# Selecting a crystal by minimum direct gap from films with (100) faces

Which of 9 films with (100) faces has a minimum direct gap of 0.231 eV, within 0.050 eV? We calculate the minimum direct gap for one candidate at a time with PBEsol in Quantum ESPRESSO 7.5.

The following table lists the mean nearest-neighbour distance for each candidate, taken from earlier calculations.

| candidate | crystal structure | film | mean nearest-neighbour distance (Å) |
|---|---|---|---|
| NaZnSb(100) | P4/nmm | 8.8 Å | 2.807 |
| Cd2HgSe2S(100) | Imm2 | 8.5 Å | 2.544 |
| MgCd4Te3Se2(100) | I-4m2 | 4.5 Å | 2.646 |
| Ga3AsP2(100) | I-4m2 | 7.8 Å | 2.352 |
| InCd2CuS4(100) | I-42m | 8.5 Å | 2.369 |
| Sc2O3(100) | C2/m | 22.6 Å | 2.029 |
| KCdSb(100) | P4/nmm | 4.8 Å | 3.029 |
| AlIn2Sb3(100) | I-4m2 | 9.1 Å | 2.739 |
| La2BiN(100) | P4/nmm | 4.8 Å | 2.469 |

For films with (100) faces, earlier results indicate that the mean nearest-neighbour distance and the minimum direct gap mostly move in opposite directions. The search therefore picks candidates by their mean nearest-neighbour distance. We start with Cd2HgSe2S(100), which gives 1.046 eV. Since the value is too high, the next choice is AlIn2Sb3(100), with a larger mean nearest-neighbour distance of 2.739 Å. The calculation returns 0.790 eV. Too high, so we turn to NaZnSb(100), whose mean nearest-neighbour distance of 2.807 Å is larger. It gives 0.199 eV. With this result, the crystal matches the target, and the search finishes.